# Tuning the volume per atom of K2SnCl6 (P4/mnc) by strain along [001] under uniaxial stress

To find the strain along [001] under uniaxial stress that brings the volume per atom of K2SnCl6 (P4/mnc) to 28.148 Å³ (within 0.020 Å³), a series of r2SCAN calculations was run in VASP. Runs are available only at -3, -1.5, 0, +1.5 and +3 %.

At 0 %, the starting point, the result is 27.877 Å³. At this stage the value is too low. Given that stretching a crystal usually gives it more volume, +1.5 % is the setting to try. It returns 28.010 Å³. On a linear estimate the target lies at about +3.1 %. Running at the nearest available setting, +3 %, yields 28.156 Å³. Since this is within tolerance, the search ends after three runs.